### Locating a target minimum optical phonon frequency among crystals of space group P-4m2 that contain tellurium

To find a crystal among 9 crystals of space group P-4m2 that contain tellurium whose minimum optical phonon frequency is 45.1 cm⁻¹, within 1.0 cm⁻¹, we run PBE calculations in the unnamed code for one candidate at a time. Below we list the mean atomic mass of all candidates, which is already known.

| candidate | mean atomic mass (u) |
|---|---|
| Zn2TeSe | 84.33 |
| CuHgTeS | 105.95 |
| MgZn2CdTe4 | 97.23 |
| ZnHgTeS | 106.41 |
| MgZn2HgTe4 | 108.26 |
| ZnPbTe2 | 131.94 |
| CdHgTeS | 118.16 |
| MgCdTe2 | 97.98 |
| MgZn2PbTe4 | 109.08 |

Since earlier results for crystals of space group P-4m2 that contain tellurium show that a higher mean atomic mass mostly goes with a lower minimum optical phonon frequency, this trend serves as a guide in the search.

1. We begin with CdHgTeS, which gives 15.8 cm⁻¹.
2. Since the result is too low, we move to MgCdTe2, whose mean atomic mass of 97.98 u is lower. Its result is 44.5 cm⁻¹.

This is the crystal that was sought, so the search ends here.